The search seeks, among 12 films that contain phosphorus, one with an ionisation energy of 5.229 eV to within 0.030 eV, calculating each candidate in turn with LDA in CP2K 2026.2. The table lists the mean nearest-neighbour distance of each candidate as obtained in earlier calculations.

| candidate | crystal structure | film | mean nearest-neighbour distance (Å) |
|---|---|---|---|
| YPO4(110) | I4_1/amd | 4.9 Å | 1.6567 |
| AlIn2P3(010) | Cc | 3.5 Å | 2.3775 |
| GaTlAsP(11-20) | R3m | 6.2 Å | 2.4096 |
| BP(110) | zinc blende | 19.2 Å | 1.9274 |
| Zn2Ge2As3P(110) | – | 8 Å, P at the surface | 2.3401 |
| Ga3As2P(010) | Imm2 | 11.8 Å | 2.3649 |
| B6P(0001) | R-3m | 7.9 Å | 1.7121 |
| GaInP2(11-20) | R3m | 4.0 Å | 2.2823 |
| GaIn2P3(010) | Imm2 | 12.1 Å | 2.4086 |
| AlIn2SbP2(010) | Imm2 | 4.3 Å | 2.4467 |
| GaInSbP(11-20) | P3m1 | 6.3 Å | 2.4715 |
| Ga2AsP(11-20) | R3m | 3.9 Å | 2.3070 |

In earlier results for films that contain phosphorus, those with a larger mean nearest-neighbour distance mostly showed a lower ionisation energy. Candidates are chosen with this in mind.

1. Starting with YPO4(110), the result is 7.653 eV.
2. Too high, so the search turns to a larger mean nearest-neighbour distance, choosing GaInSbP(11-20) (2.4715 Å), which gives 5.049 eV.
3. The last two results, joined by a straight line, point to a mean nearest-neighbour distance near 2.4152 Å. Among those left, GaTlAsP(11-20) at 2.4096 Å is closest, and it gives 5.179 eV.
4. From the last two results, a linear estimate gives a mean nearest-neighbour distance of about 2.3858 Å. The closest candidate left is AlIn2P3(010) (2.3775 Å), which gives 5.713 eV.
5. To lower the result, GaIn2P3(010), with a larger mean nearest-neighbour distance of 2.4086 Å, is calculated next: 5.212 eV.

This crystal is therefore the one sought, and the search ends.